Finding the biaxial strain in the (10-10) plane that gives CuScO2 (R-3m) a chosen band gap

The band gap of CuScO2 (R-3m) is to be brought to 2.074 eV, within 0.010 eV, by choosing the biaxial strain in the (10-10) plane. PBEsol calculations in VASP 6.6.1 are used. Calculations are available only at 0, +1, +2 and +3 %.

The first run is made at 0 %. The result is 2.208 eV. A result that is too high at an extreme setting leaves settings on one side only. The search therefore continued with +1 %. This run gave 2.152 eV. A linear estimate from the last two runs puts the target near +2.4 %. The closest setting is +2 %, which gives 2.098 eV. The step went in the right direction but fell short. At +3 %, further along, the value is 2.047 eV. Neither +2 % nor +3 % gives a result within the tolerance, although the target of 2.074 eV lies between them. They are neighbouring settings. The closer value, 2.098 eV, belongs to +2 %. A straight line between the two results reaches the target at about +2.5 %.